The question addressed here is the share of Ge replaced by Pt needed for the gap between filled and empty levels of GeSe (Pnma) to reach 1.499 eV within 0.070 eV. It is answered by HLE17 calculations run in VASP. Structural relaxation preceded these calculations and was performed with r2SCAN+rVV10. Calculations are available only at 0, 6.25, 12.5 and 25 %.

A first calculation at 25 % yields 0.000 eV.

A value that is too low at the extreme setting of the range leaves only one direction open. The search continued with 6.25 % and obtained 0.861 eV.

The direction was right, but the step fell short, so the search proceeds to 0 %. The result is 1.452 eV.

This satisfies the tolerance around the target 1.499 eV, and the search concludes after three runs.